We looked for the biaxial strain in its plane at which the film height of WMoS4 (single layer) comes to 3.134 Å, allowing a tolerance of 0.004 Å. Each run used PBE in GPAW 26.7.0. Bear in mind that we can only look at -2, -1, 0, +1 and +2 %, since those are the settings for which runs can be done here.

A first calculation at −2 % yields 3.180 Å.

The first run sat at one end of the available settings and its value came out too high. That leaves only the settings on one side, so the next run uses 0 %, which gives 3.135 Å.

This is within the tolerance of the target, so the search stops here after two runs.